Problem: at which thickness of a film with (110) faces does the electron affinity of Ga2AsP (I-42d) reach 4.21 eV, within 0.04 eV? Calculations with PBEsol in VASP answer this. The calculations are restricted to the settings 5.9, 9.8, 13.7 and 17.7 Å.

A first calculation at 9.8 Å returns 4.36 eV.

The value is too high, and the direction is not yet known. A second run at 5.9 Å gives 4.98 eV.

Moving away from the target. Reversing to 13.7 Å yields 4.35 eV.

The value moved toward the target but did not reach it. Going further, to 17.7 Å, gives 4.23 eV.

The deviation from the target 4.21 eV is within the tolerance. The search ends here.